### Screening crystals that contain calcium for a target formation energy

Among 12 crystals that contain calcium, we searched for one with a formation energy of -0.797 eV/atom, within 0.100 eV/atom, calculating one candidate at a time with SevenNet at the SevenNet-0 level. The following table collects the mean nearest-neighbour distances of the candidates, which are known from earlier calculations.

| candidate | structure | mean nearest-neighbour distance (Å) |
|---|---|---|
| Ba2CaPb3O9 | P-3m1 | 2.316 |
| BaCaHf2O6 | P4/mmm | 2.233 |
| BaCaLiMgZn2 | Pm | 3.018 |
| Ca3In2As4 | Pnnm | 2.794 |
| Ca2LuRuO6 | C2/m | 2.074 |
| Ba2CaIrO6 | Fm-3m | 2.195 |
| Ca6GeSnO2 | P4/mmm | 2.589 |
| BaCaZrTiO6 | P4mm | 2.087 |
| NaCa | P4/mmm | 3.841 |
| Ca3SiO | Imma | 2.516 |
| Ba4CaO5 | I4/mmm | 2.563 |
| CaMgO2 | R-3m | 2.251 |

In earlier results for crystals that contain calcium, crystals with a larger mean nearest-neighbour distance mostly had a higher formation energy as well, which guides the selection here. The search starts with Ca2LuRuO6, which yields a formation energy of -2.501 eV/atom. As the result is too low, Ca3In2As4 was taken next because of its larger mean nearest-neighbour distance, 2.794 Å, and it gives -0.847 eV/atom. The search therefore ends with this crystal, which is the one that was sought.